For MoN (NiAs type), the biaxial strain in the (0001) plane is sought at which the volume per atom equals 9.93 Å³ to within 0.01 Å³. The calculations use PBEsol in VASP. The runs are restricted to the settings -1, -0.5, 0, +0.5 and +1 %. Intermediate values cannot be computed.

The search begins at 0 %, with a result of 9.80 Å³. As stretching a crystal usually gives it more volume, and the present result is too low, the setting +0.5 % lies on the appropriate side. Its run gives 9.87 Å³. By a linear estimate from the last two runs, the target lies near +0.93 %. The closest available setting, +1 %, gives 9.94 Å³. Since this is within the tolerance, the search is closed, having taken three runs in total.

The runs described above are tabulated here in chronological order.

```
strain (%)  volume per atom (Å³)
0                           9.80
0.5                         9.87
1                           9.94
```